The workflow varies the biaxial strain in the (0001) plane for Li2TaNbO6 (R3). It stops when the calculated density is within 0.01 g/cm³ of 5.85 g/cm³. All runs use r2SCAN in VASP 6.6.1. Only the settings 0, +0.8, +1.6 and +2.4 % are available for runs.

At 0 %, the first run gives 6.05 g/cm³.

The value so far is too high. Since stretching a crystal usually lowers its density, the next setting is taken from the side this points to. That setting is +1.6 %. It gives 5.92 g/cm³.

Fitting a straight line to the last two runs gives an estimate of +2.46 %. The run is made at +2.4 %, the nearest available setting. The result is 5.85 g/cm³.

The result matches the target of 5.85 g/cm³ within the tolerance. No further runs are needed.

The following table summarizes every run. Rows follow the order in which the runs were made.

```
strain (%)	density (g/cm³)
0	6.05
1.6	5.92
2.4	5.85
```